The task is to find which of 10 crystals of the NiAs type has a Fermi velocity of 3.589 ×10⁵ m/s, within 0.100 ×10⁵ m/s. The Fermi velocity is computed with LDA in FLEUR, one candidate at a time. The structures used here were first relaxed with PBEsol. The tabulated values were then calculated on those fixed structures.

The mean atomic mass is already known for every candidate and is listed below.

```
candidate,mean atomic mass (u)
InSe,96.90
CoTe,93.27
CoSe,68.95
CrTe,89.80
CrSe,65.48
LaI,132.91
VN,32.47
PtB,102.95
CrS,42.03
MoC,53.98
```

Earlier results for crystals of the NiAs type show that those with a higher mean atomic mass mostly have a higher Fermi velocity. We use this to guide the choice of the next candidate. We start with CoTe. It gives 3.902 ×10⁵ m/s. Too high. We move to a crystal with a lower mean atomic mass, namely CoSe (68.95 u), which gives 3.602 ×10⁵ m/s. That meets the requirement, and this crystal is the one the search was after. The search took two runs.